Question: which biaxial strain in the (001) plane gives Ti2Al2RhRu3 (P4/mmm) a volume per atom of 14.39 Å³, within 0.04 Å³? It is answered by runs with PBE in VASP. Results can be obtained for -2, -1, 0, +1 and +2 %, and for no other settings.

To begin, −1 % is tried, giving 13.99 Å³.

So far the result is too low, and stretching a crystal usually gives it more volume. This points to 0 % as the next setting. It gives 14.18 Å³.

The straight line through the last two points meets the target near +1.1 %. Next, then, is +1 %, with 14.37 Å³.

The search therefore ends here, after three runs, with a result close enough to 14.39 Å³.

All runs described above are listed below in the order in which they were made.

```
strain (%)  volume per atom (Å³)
−1                         13.99
0                          14.18
1                          14.37
```